### Searching over the pressure to reach a target mean nearest-neighbour distance for Ge5Sn3 (P3m1)

In this example we wanted to know at which pressure the mean nearest-neighbour distance of Ge5Sn3 (P3m1) reached 2.545 Å, within 0.001 Å. We answered this with GFN1-xTB calculations in tblite 0.8.0. We restricted ourselves to 0, 0.5, 1 and 2 GPa, because no calculations could be carried out at any other setting.

Our first run was at 2 GPa. It gave 2.534 Å.
At this point the value was too low. We knew that pressure usually brings the atoms closer together, so we chose 0.5 GPa as the next setting, on the side that this pointed to. It gave 2.550 Å.
We drew a straight line through the last two results. It crossed the target at about 0.97 GPa, so we ran the nearest available setting, 1 GPa, and got 2.545 Å.
That result fell within the tolerance of the target, and we ended the search after three runs.